### A search among crystals of four elements for a given minimum direct gap

Which of 15 crystals of four elements has a minimum direct gap of 2.80 eV, within 0.10 eV? The minimum direct gap is calculated for one candidate at a time, with r2SCAN+D3(BJ)-ATM in the unnamed code.

We start from known values of the formation energy. Earlier calculations give them for all candidates, as listed below.

| candidate | structure | formation energy (eV/atom) |
|---|---|---|
| Sc2AlGaN4 | Cm | -1.4705 |
| Sc2AlInN4 | Cm | -1.3847 |
| LuYV2O8 | I-4 | -3.2754 |
| ZnAlNO | Pca2_1 | -1.7058 |
| WMoSe2S2 | P-6m2 | -0.8619 |
| Li2TaNbO6 | R-3 | -2.8712 |
| YGa6InN8 | C2/m | -0.3180 |
| ScHfTaO6 | P4_2nm | -3.5860 |
| Ca2H3NO6 | P-62m | -1.7242 |
| Zn2SiSnO6 | R3 | -2.0278 |
| GaBPN | P3m1 | -0.5273 |
| MgCdSn2P4 | I-4 | -0.2918 |
| Al2GaIn2Sb5 | R3m | -0.2008 |
| Sr2ScNbO6 | Fm-3m | -3.4457 |
| Ba2CuO2F | R-3m | -2.5943 |

Earlier results for crystals of four elements show a trend. Those with a higher formation energy mostly have a smaller minimum direct gap. We use this to guide the choice.

1. The first candidate is MgCdSn2P4. Its minimum direct gap comes out at 1.38 eV.
2. Since the value is too low, we move to a lower formation energy. The candidate is ZnAlNO (-1.7058 eV/atom), which gives 2.78 eV.

This is the crystal we were looking for. No more candidates are needed.